Which of the crystals that contain sodium reaches the wanted band gap

Among 15 crystals that contain sodium, the one with a band gap of 4.9 eV, within 0.2 eV, was sought by calculating one candidate after another with PBEsol in VASP 6.6.1.

For each candidate, the formation energy is already known from previous calculations and is shown below.

| candidate | structure | formation energy (eV/atom) |
|---|---|---|
| Na4SeSO8 | F222 | -1.66 |
| CsNaSn2Cl6 | P4/mmm | -1.33 |
| Na6S5O | P3 | -0.89 |
| NaGa2CdPd | P4/nmm | -0.24 |
| NaYO2 | P6_3/mmc | -2.70 |
| Na5NiC2S | P4/mmm | 0.41 |
| NaSn5 | P-42_1m | -0.11 |
| RbNaBeF4 | P6_3 | -3.02 |
| Na2MgSnSe3S | Cm | -0.85 |
| NaLiZn3Te4 | P-43m | -0.48 |
| Na6ICl5 | Cmmm | -1.73 |
| Na2Li2ScNbN4 | Pm | -0.86 |
| CsNaNb2O6 | P4/mmm | -2.48 |
| NaNb2AgO6 | R3 | -2.27 |
| NaBCl4 | Cmcm | -1.28 |

The choice of candidates was guided by a trend seen earlier for crystals that contain sodium: where the formation energy is higher, the band gap is mostly smaller. Na2Li2ScNbN4 is taken first, and its band gap comes to 0.9 eV. The value is too low, which points to a crystal with a lower formation energy, and CsNaNb2O6, whose formation energy is -2.48 eV/atom, yields 1.4 eV. Since the result lies below the target, the next candidate has a lower formation energy. It is RbNaBeF4, at -3.02 eV/atom, and it gives 6.3 eV. A straight line through the last two results puts the target at a formation energy of about -2.87 eV/atom. Of the candidates left, NaYO2 comes nearest, at -2.70 eV/atom, and it gives 1.9 eV. Taken together, the results so far and the rule guiding the search place the sought crystal at a formation energy between -3.02 eV/atom and -2.70 eV/atom. None of the untried candidates falls in that interval, so the search ends here without a match. The nearest result was that of RbNaBeF4, at 6.3 eV.